At which pressure does the isotopically pure lattice thermal conductivity at 300 K of ScGaN2 (R-3m) reach 16.15 W/(m K), within 0.50 W/(m K)? We answer this with PBEsol calculations in Quantum ESPRESSO 7.5. We pick the answer from 0, 4, 8 and 16 GPa, because those are the only settings we can run.

Our first run uses 4 GPa and returns 13.48 W/(m K).
The result falls short, and a single run does not tell us which way to move. A run at 8 GPa gives 16.06 W/(m K).
This lies within the tolerance, so the search stops here after two runs.